The strain along [0001] under uniaxial stress is varied until the density of CrSi2 (P6_422) lies within 0.006 g/cm³ of 5.088 g/cm³. The density is obtained with PET-MAD-S 1.6 in UPET 0.3.1. Only the settings -2.4, -1.2, 0, +1.2 and +2.4 % are available for calculation.

The search starts at +2.4 %, which gives 5.071 g/cm³. The search has so far given a value that is too low. We used the fact that stretching a crystal usually lowers its density to choose the next setting. That setting is 0 %. The result is 5.133 g/cm³.

A straight line through the last two runs reaches the target at about +1.7 %. The nearest available setting is +1.2 %, which gives 5.103 g/cm³. The search stops at the neighbouring settings +1.2 % and +2.4 %. The target of 5.088 g/cm³ lies between the two results. Neither of them is within the tolerance. We report +1.2 % as the closest, with 5.103 g/cm³. A straight-line estimate between the two gives about +1.8 %.